### A search over the biaxial strain in the (0001) plane for a wanted mean nearest-neighbour distance of Sb8Se9 (R-3m)

At which biaxial strain in the (0001) plane does the mean nearest-neighbour distance of Sb8Se9 (R-3m) reach 2.8578 Å, within 0.0010 Å? This is answered by calculations with rev-vdW-DF2 in VASP. We can perform runs at -1, 0, +1 and +2 %, but at no other settings.

Run 1 is made at 0 %. It gives 2.8677 Å. Because stretching a crystal usually moves its atoms apart, a result that is too high tells us which side to search next. The protocol takes -1 % and obtains 2.8584 Å. With this the target of 2.8578 Å is met within the tolerance, and the search is complete.